At which biaxial strain in the (001) plane does the in-plane stress of Si3Ge (Pmn2_1) attain 2.23 GPa, within a tolerance of 0.20 GPa? This question is addressed by PBEsol calculations in VASP. In the present work, only the settings -1.5, -0.75, +0.75 and +1.5 % were accessible to calculation.

The first run, at −0.75 %, gives −1.23 GPa. The value obtained so far is too low. Since more stretching needs more tensile stress, the next run used +1.5 %, which gave 2.29 GPa.

The result agrees with the target of 2.23 GPa within the tolerance, which concludes the search. An interpolation between the calculated points places exactly 2.23 GPa at about +1.462 %.